At which pressure would the density of ZnBeGe2N4 (I-4) come to 5.69 g/cm³, within 0.01 g/cm³? We answered this with r2SCAN+D3(BJ)+SOC runs in the unnamed code. The available runs covered 0, 1.5, 3 and 4.5 GPa and no other settings.

We started at 0 GPa, which gave 5.65 g/cm³.

The result so far was too low. It is known that pressure raises the density, so 3 GPa was chosen next and gave 5.73 g/cm³.

A linear estimate from the last two runs put the target near 1.5 GPa, so we ran at 1.5 GPa, the closest setting available. It gave 5.69 g/cm³.

This was within the tolerance, and the search ended after three runs.